**Screening crystals that contain zinc for a chosen value of effective hole mass**

I looked for a crystal among 12 crystals that contain zinc whose effective hole mass is 0.355 mₑ, allowing 0.050 mₑ either way, using mBJ in VASP 6.6.1 on one candidate at a time. The crystal structures were relaxed beforehand with r2SCAN, not with the method used here. The band gap of each candidate is known from earlier calculations:

| candidate | structure | band gap (eV) |
|---|---|---|
| MgZnSe2 | Cm | 3.40 |
| Mg2ZnCd2Te5 | R3m | 2.09 |
| ZnS | P6_3mc | 3.80 |
| Zn2CdHg2S5 | Imm2 | 1.86 |
| MgZnTe2 | Cm | 2.81 |
| MgZnO2 | Cm | 3.91 |
| Mg4Zn3O7 | R-3m | 4.26 |
| MgZnS2 | Cm | 4.40 |
| V2ZnO6 | C2/m | 2.66 |
| MgSc4ZnO8 | F-43m | 5.05 |
| Zn5Te4Se | Cm | 2.31 |
| Zn2HgSe2S | Imm2 | 1.61 |

I rely on a trend seen in earlier results for crystals that contain zinc: those with a larger band gap mostly have a larger effective hole mass.

Starting with MgZnSe2, I obtain an effective hole mass of 0.604 mₑ.

The result is too high. Next is MgZnTe2, whose band gap is smaller at 2.81 eV, and it gives 0.460 mₑ.

The last two results define a straight line that reaches the target at a band gap of about 2.38 eV. Of the candidates not yet calculated, Zn5Te4Se (2.31 eV) is closest, and its result is 0.350 mₑ.

I stopped here, since this crystal fits the target of 0.355 mₑ.